We searched 12 crystals of four elements for an effective hole mass of 0.24 mₑ (within 0.06 mₑ). The effective hole mass of each candidate was computed in turn with PBEsol in FLEUR. Structural relaxation was carried out separately, with PBE, ahead of these calculations. Each candidate's band gap is already available from earlier calculations, and we list these values here.

<table>
<tr><th>candidate</th><th>structure</th><th>band gap (eV)</th></tr>
<tr><td>Sc3Al3Ga2N8</td><td>P3m1</td><td>2.557</td></tr>
<tr><td>Tl2SnPbI6</td><td>P4/m</td><td>1.034</td></tr>
<tr><td>AlGaAg2Se4</td><td>I-4</td><td>0.541</td></tr>
<tr><td>LaScAl2O6</td><td>R32</td><td>3.740</td></tr>
<tr><td>Li2GaInO4</td><td>P-3m1</td><td>1.963</td></tr>
<tr><td>Sr2ZrHfO6</td><td>I4/m</td><td>3.774</td></tr>
<tr><td>Zn2CdHgS4</td><td>P3m1</td><td>0.559</td></tr>
<tr><td>LaLuAl2O6</td><td>R32</td><td>4.820</td></tr>
<tr><td>Y4TeSeO4</td><td>Cmmm</td><td>1.553</td></tr>
<tr><td>AlGaInN3</td><td>Imm2</td><td>1.052</td></tr>
<tr><td>Li2TaNbO6</td><td>R-3</td><td>2.768</td></tr>
<tr><td>LuScAl2O6</td><td>P-3m1</td><td>3.733</td></tr>
</table>

We are guided by earlier results for crystals of four elements, in which a larger band gap mostly came with a larger effective hole mass.

1. We begin with LaScAl2O6, whose effective hole mass comes out at 0.99 mₑ.
2. This is too high, so we turn to a crystal with a smaller band gap: Li2GaInO4, whose band gap is 1.963 eV. It gives 1.45 mₑ.
3. The result for Li2GaInO4 moved away from the target, against the rule of thumb, so the band gap is not all that matters here. We continue the search. To bring the result down, we pick a crystal with a smaller band gap, namely AlGaAg2Se4 (0.541 eV), and obtain 0.20 mₑ.

This is close enough to 0.24 mₑ to satisfy the tolerance, and we take this crystal as the result.